For ZrTiSi2Ge2 (P2), we look for the biaxial strain in the (001) plane at which the strain normal to the plane equals 0.182 % to within 0.040 %. Each run uses PBE in VASP. The setting can take the values -1, -0.5, +0.5 and +1 %, and runs at intermediate settings are not possible.

We start at −1 % and obtain 0.392 %.
The value so far is too high. Since a crystal that is stretched in a plane usually gets thinner across it, the next run moves to −0.5 %. It gives 0.195 %.
With this, the target is met and the search is complete.